The question here is at which biaxial strain in the (010) plane the density of Co4NiPtRu2 (P2/m) reaches 11.9 g/cm³, within 0.1 g/cm³. We'll answer it with MACE-MPA-0 calculations in MACE. Keep in mind that the choices are -3, -1.5, 0, +1.5 and +3 %. We can't do a run at any other setting.

The first run, at 0 %, gives 11.5 g/cm³. The value so far is too low, and we know that stretching a crystal usually lowers its density. That points us to -1.5 %, which gives 11.7 g/cm³.

A linear estimate based on the last two runs says about -3.0 %. The nearest setting we have is -3 %, giving 11.9 g/cm³. This result meets the target within the tolerance, and with three runs made, we're finished.